Calculations at the r2SCAN+rVV10 level in the unnamed code are used here to find, one by one, which of 12 crystals of two elements has a shear modulus of 27.40 GPa, within 3.00 GPa. From earlier calculations, volume per atom is already known for each candidate:

| candidate | volume per atom (Å³) |
|---|---|
| CdI2 (P3m1) | 35.89 |
| CdCl2 (R-3m) | 24.66 |
| HgSe (P3_221) | 26.13 |
| MoSe3 (Cmcm) | 24.21 |
| SiGe (Imm2) | 21.19 |
| InSe (P6_3/mmc) | 29.57 |
| RuSb2 (Pnnm) | 21.27 |
| MoO3 (Pnma) | 12.36 |
| BaO2 (I4/mmm) | 16.32 |
| Al2O3 (R-3) | 8.88 |
| Mg3Al (Cu3Au type) | 20.59 |
| WS2 (P6_3/mmc) | 18.12 |

Guiding the choice is a rule from earlier results for crystals of two elements: as volume per atom rises, shear modulus mostly falls.

For the first candidate, InSe, the shear modulus comes out at 15.12 GPa. The value lies below the target. A candidate with a smaller volume per atom is needed. HgSe, at 26.13 Å³, gives 14.10 GPa. That is further from the target than before, so the volume per atom of HgSe did not predict it well. The search continues. Since the result is too low, MoSe3 is chosen next for its smaller volume per atom of 24.21 Å³, and it gives 25.74 GPa. The search is complete after three runs, since this crystal meets the target.